The question is at which strain along [001] under uniaxial stress the mean nearest-neighbour distance of PtMo (Pmma) reaches 2.752 Å, within 0.001 Å. We answer it with LAK calculations in VASP. Only the settings -1, -0.5, 0, +0.5 and +1 % can be used here, so any value in between has to be judged from these runs.

The first run, at 0 %, gives 2.757 Å. Too high. One run is not enough to know which way to go, so the next run is at +1 %. It gives 2.752 Å. That meets the target within the tolerance, which ends the search after two runs.